# Exercise: tuning the shortest interatomic distance of SrSnSe3 (cubic perovskite) through the pressure

The shortest interatomic distance of SrSnSe3 (cubic perovskite) depends on the pressure. We look for the pressure at which it equals 2.554 Å, within 0.008 Å. All runs use PBEsol in the unnamed plane-wave code. Runs are possible only at the settings -2, -1, 0, 0.3, 0.7, 1.5, 3, 5, 7.5 and 10 GPa.

Step 1: run at 0 GPa. The value is 2.620 Å. The value so far is too high. We know that pressure usually brings the atoms closer together. This tells us which side to search. The next setting is 0.3 GPa, and it gives 2.615 Å. We draw a straight line through the last two results. It meets the target near 3.96 GPa. We run at 3 GPa, the closest setting, and get 2.574 Å. The linear estimate is 4.32 GPa. Of the available settings, 5 GPa is nearest. It yields 2.549 Å. This is within the tolerance. The search ends here.